## The share of O replaced by N required for a chosen gap between filled and empty levels in SiO2 (Ima2)

For SiO2 (Ima2), which share of O replaced by N brings the gap between filled and empty levels to 1.71 eV, within 0.02 eV? Each trial is an r2SCAN+D4 calculation in VASP 6.6.1. Structure relaxation was done separately, with PBEsol. The available settings are 0, 4.17, 6.25 and 12.5 %. There are no runs at any other setting.

We start at 4.17 %. That gives 1.78 eV. That is too high, and one run does not tell us which way to go. So a second run at 0 %: it gives 6.41 eV. That took us further off. On the other side, at 12.5 %, the result is 1.66 eV. Between 4.17 % and 12.5 % the result crosses the target. So 6.25 % next, giving 1.71 eV. This lies within the tolerance of the target, and the search is done.